# Finding the biaxial strain in the (001) plane that gives ZrSi2GeO8 (C2/m) a chosen band gap

The question here is at which biaxial strain in the (001) plane the band gap of ZrSi2GeO8 (C2/m) reaches 4.785 eV, to within 0.010 eV. We answer it with G0W0@PBE calculations in VASP 6.6.1. Before these calculations, the structures had been relaxed with another method, r2SCAN. The calculations can only be run at the following settings: 0, +0.8, +1.6 and +2.4 %.

A first run at +0.8 % returns 4.927 eV. The result lies above the target, but from a single run the right direction is unknown. A run at +2.4 % gives 4.782 eV.

That is what we were looking for. The run at +2.4 % gives 4.782 eV, and the search is finished after two runs. An interpolation between the runs suggests that about +2.367 % would give exactly 4.785 eV.